The task is to find a crystal with a maximum zone-centre phonon frequency without LO shift of 1005 cm⁻¹, within 10 cm⁻¹. There are 11 crystals of space group P3m1 to choose from. We calculate them one by one with MACE-MPA-0 in MACE 0.3.16.

We start from the mean atomic mass, which is known for all candidates:

```
candidate  mean atomic mass (u)
CuBiO2                    76.13
ZrTaNb2N4                 64.25
Co3Ni2Ru                  65.88
LaYSc2O6                  41.37
Ga4InBN6                  40.71
Zr2NbSiC4                 43.94
SiGe2Sn3                  88.25
ZnHgPbS3                  94.89
TaNb3N4                   64.46
Si5Ge5Pb2                 76.50
SrCeO3                    55.15
```

Earlier results hold a useful hint for crystals of space group P3m1. Those with a higher mean atomic mass tend to have a lower maximum zone-centre phonon frequency without LO shift. So the mean atomic mass guides the search.

1. First we calculate Co3Ni2Ru. Its maximum zone-centre phonon frequency without LO shift is 256 cm⁻¹.
2. This lies below the target. So we move to a lower mean atomic mass. Ga4InBN6 has 40.71 u and gives 1010 cm⁻¹.

With this crystal the search is complete.